Calculations with r2SCAN, run in VASP, are used to find the pressure at which TaNb3O8 (C222) has a volume per atom of 11.6 Å³ to within 0.1 Å³. Calculations are restricted to 0, 4, 8 and 16 GPa, with no values in between.

At 0 GPa, the first result is 12.0 Å³. 8 GPa is chosen next because the value is too high and pressure lowers the volume per atom. It gives 11.4 Å³. The straight line through the two most recent runs meets the target at about 5.3 GPa. At 4 GPa, the nearest setting, the result is 11.7 Å³. That meets the target of 11.6 Å³ within the tolerance, and the search stops after three runs.